**Which biaxial strain in the (0001) plane puts the mean nearest-neighbour distance of MgZnO2 (R3m) where I want it**

Target for MgZnO2 (R3m): a mean nearest-neighbour distance of 1.975 Å, within 0.001 Å. I change the biaxial strain in the (0001) plane and calculate each setting with PBEsol in GPAW. For this, I am restricted to runs at -0.75, 0, +0.75 and +1.5 %.

Run 1 at 0 %: 1.970 Å. So far the result is too low. I know that stretching a crystal usually moves its atoms apart, so the next setting to try was +1.5 %. It gave 1.979 Å. By a straight line through the last two results, the target lies at about +0.83 %. I ran the nearest setting, +0.75 %, and got 1.975 Å. That matches 1.975 Å within tolerance. Done.